Target: an electronic permittivity of 6.997 within 0.200, among 11 crystals that contain gallium. Each candidate was calculated individually with PBE+D3(BJ) using VASP 6.6.1. The candidates and their band gaps, as obtained in earlier calculations, are as follows.

| candidate | structure | band gap (eV) |
|---|---|---|
| AlGaCl6 | C2 | 3.72 |
| GaN | zinc blende | 1.68 |
| GaS | P-6m2 | 1.54 |
| ScGaO3 | P3m1 | 1.73 |
| GaCl3 | C2/m | 3.53 |
| GaP | zinc blende | 1.59 |
| GaSBr | Pmmn | 1.44 |
| AlGaO3 | R3m | 1.93 |
| GaAlP2 | P3m1 | 1.50 |
| GaS | R3m | 1.53 |
| ScGaS3 | P3m1 | 1.30 |

Earlier results for crystals that contain gallium show that those with a larger band gap mostly have a lower electronic permittivity. This trend guided the choice of candidates.

Starting with GaCl3, the electronic permittivity comes out as 3.498. The value lies below the target. AlGaO3, whose band gap is smaller at 1.93 eV, was calculated next and gives 3.798. Too low. Moving to a smaller band gap, the next candidate is ScGaS3 (1.30 eV), which yields 6.989. This crystal is the one sought, and the search ends after three runs.